We look for a mean nearest-neighbour distance of 2.61 Å, within 0.04 Å, among 12 crystals of space group I4/mmm. Each candidate gets its own PBEsol calculation in the unnamed code.

For guidance, here is the known mean atomic mass of each candidate:

| candidate | mean atomic mass (u) |
|---|---|
| CaCu2 | 56 |
| Li2BC2 | 10 |
| Sr2SiO4 | 38 |
| Sc2PC2 | 29 |
| Mg | 24 |
| Al2Pt | 83 |
| HfTi3N4 | 47 |
| Zr3C2N | 52 |
| Ca4Bi2O | 85 |
| Sc2BC2 | 25 |
| Zr4As4C | 75 |
| Al3Fe2 | 39 |

For crystals of space group I4/mmm, mean atomic mass and mean nearest-neighbour distance mostly rise together in earlier results. A higher mean atomic mass thus points to a larger mean nearest-neighbour distance. This rule is limited to crystals of space group I4/mmm. HfTi3N4 is calculated first and gives 2.13 Å. This is too low. The next candidate should have a higher mean atomic mass. Al2Pt, at 83 u, gives 2.58 Å. This is within the tolerance. The search is complete.